# Finding the pressure at which GeSn2C (P-4m2) reaches the wanted density

Using r2SCAN in the unnamed plane-wave code, I looked for the pressure that brings the density of GeSn2C (P-4m2) to 6.53 g/cm³, to within 0.02 g/cm³. Keep in mind that we can run it at 0, 2, 4 and 6 GPa, and at no other setting.

The first run, at 0 GPa, gave 6.11 g/cm³. The value so far is too low. Since pressure raises the density, the next setting belongs on the side that corrects this, so I tried 2 GPa, which gives 6.26 g/cm³. A straight line through the last two runs reaches the target at about 5.6 GPa. The nearest setting available is 6 GPa, which gave 6.52 g/cm³. This result is close enough to 6.53 g/cm³, so no further runs are needed. The search took three runs in total.